For SiGe5Sn4 (Imm2), we look for the biaxial strain in the (001) plane that brings the mean nearest-neighbour distance to 2.576 Å, to within 0.002 Å, using GFN1-xTB calculations in tblite. Runs can be done only at -1.5, 0, +1.5 and +3 %, and at no other settings.

First up is 0 %, giving 2.555 Å.
So far the result is too low, and stretching a crystal usually moves its atoms apart. That points to +3 %, and the run there gives 2.576 Å.
This is close enough to 2.576 Å, and the search ends.